The target is a minimum direct gap of 1.06 eV for SiGe (wurtzite). A deviation of up to 0.04 eV is acceptable. We change the pressure and calculate with r2SCAN in the unnamed code. Keep in mind that only a few settings are available. They are -2, -1, 0, 0.9, 2.1, 4.5, 9, 15, 22.5 and 30 GPa.

First we try 0 GPa. We obtain 0.79 eV. The result is below the target. We do not yet know the direction to move. We try 9 GPa and get 1.07 eV. The target is reached at 9 GPa. The calculated value there is 1.07 eV. We used two runs in total.